Finding the pressure that gives WS2 (P6_3/mmc) the right band gap

This search looks for the pressure that brings the band gap of WS2 (P6_3/mmc) to 0.79 eV, to within 0.02 eV, using PBE+D3(BJ) in the unnamed code. Because runs can only be performed at -2, -1, 0, 0.3, 0.7, 1.5, 3, 5, 7.5 and 10 GPa, the question comes down to choosing among these settings.

A first calculation at 0 GPa yields 0.88 eV. Too high, then. With just one result there is no telling which way to turn, so the search tries 0.7 GPa next and obtains 0.84 eV. Fitting a straight line to the last two points puts the target near 1.57 GPa. At 1.5 GPa, the nearest setting available, the result is 0.78 eV. With that, the target of 0.79 eV is met within the tolerance, and three runs turned out to be enough.

The table below lists every run described above, in the order in which it was carried out.

```
pressure (GPa)  band gap (eV)
0                        0.88
0.7                      0.84
1.5                      0.78
```